Here the search runs over 12 crystals with the half-Heusler structure. The aim is a volume per atom of 20.100 Å³, within 0.400 Å³, and each candidate is calculated separately with SevenNet-l3i5 in SevenNet.

What we know in advance is the mean atomic mass of each candidate, shown in the table below.

```
candidate  mean atomic mass (u)
NiRuSi                       63
VNiSb                        77
NaAgO                        49
YPdBi                       135
CdPtPb                      172
ScNiBi                      104
HfRuSi                      103
VNiAs                        62
VNiP                         47
RuMoSi                       75
TaNiSi                       89
NaLiS                        21
```

The choice is guided by what earlier results show for crystals with the half-Heusler structure: a higher mean atomic mass usually comes with a larger volume per atom. For YPdBi, the first candidate, the calculation gives a volume per atom of 25.513 Å³. The result lies above the target. We therefore turn to a crystal with a lower mean atomic mass, namely VNiSb (77 u), and obtain 17.134 Å³. The two latest results, taken on a straight line, point to a mean atomic mass of roughly 98 u. We choose HfRuSi, whose mean atomic mass of 103 u is the nearest remaining, and obtain 18.238 Å³. The value falls short, so we pick ScNiBi, whose mean atomic mass is higher at 104 u. It yields 20.378 Å³. The result meets the target of 20.100 Å³ within the tolerance, and this crystal is the one sought.